TaNbO5 (Pmm2): mean nearest-neighbour distance as a function of biaxial strain in the (100) plane

The question is at which biaxial strain in the (100) plane the mean nearest-neighbour distance of TaNbO5 (Pmm2) reaches 1.9097 Å, within 0.0010 Å. Calculations with SevenNet-0 in SevenNet 0.13.0 answer it. Each run must use one of the settings -2, -1, 0, +1 and +2 %.

A first calculation at 0 % yields 1.8967 Å. This is too low. One run does not show which way to go. A second run at -1 % gives 1.9027 Å. A linear estimate from the last two runs puts the target near -2.2 %. The run is made at -2 %, the closest setting. The result is 1.9101 Å. This value counts as a match for the target of 1.9097 Å. The search ends here.